# Finding the biaxial strain in the (0001) plane that gives MgZn3O4 (P3m1) a target density

At which biaxial strain in the (0001) plane does the density of MgZn3O4 (P3m1) reach 4.891 g/cm³, within 0.010 g/cm³? We answer this with PET-MAD-S 1.6 calculations in UPET 0.3.1. Keep in mind that runs are possible only at -3, -1.5, 0, +1.5 and +3 %.

Our first calculation is at 0 %. It gives 5.004 g/cm³.

So far the result is too high. We know that stretching a crystal usually lowers its density, and this tells us which side to move to. The next setting is +3 %, and it gives 4.894 g/cm³.

This matches the target of 4.891 g/cm³ within the tolerance, so the search stops after two runs.